We want to know at which share of In replaced by Ga the lattice parameter b of In2O3 (Pbcn) comes to 5.385 Å, give or take 0.030 Å. The calculations were done with PBE in VASP. I should say that runs are possible at 0, 37.5, 50, 75 and 100 % and at nothing in between.

The first run was at 50 %, with a result of 5.305 Å.

That is too low, and from one run alone it isn't clear which way to go, so the second run was at 37.5 %. It gave 5.373 Å. This result is close enough to 5.385 Å, so no further runs are needed. The search took two runs in total.